For CuSn (NiAs type), which strain along [0001] under uniaxial stress gives a uniaxial stress of 0.596 GPa, within 0.200 GPa? I find out by running SevenNet-0 calculations in SevenNet. Keep in mind that the calculations cover just -2, -1, +1 and +2 %. Values in between were not computed.

I start at +2 % and get 1.457 GPa. With the value too high, I look at what we know: more stretching needs more tensile stress. This points me to +1 %, and that run gives 0.714 GPa. The result lies within the tolerance, so I am done after two runs.